For Ca2AgSn (Amm2), the strain along [001] under uniaxial stress is sought at which its Fermi velocity comes to 4.168 ×10⁵ m/s, within 0.007 ×10⁵ m/s, by means of PBEsol calculations performed with VASP. Calculations are available only at -2.4, -1.6, -0.8 and 0 %, so the answer can be given only in terms of these settings.

Starting at −1.6 %, the first run returns 4.223 ×10⁵ m/s. With the value too high and only one point available, it is unclear which way the setting should move, so a further run is made at 0 %, where the result is 4.301 ×10⁵ m/s. A linear estimate from the two latest runs gives about −2.73 % for the target, and the nearest available setting, −2.4 %, produces 4.168 ×10⁵ m/s. Since this agrees with the target of 4.168 ×10⁵ m/s within the tolerance, no further runs are needed.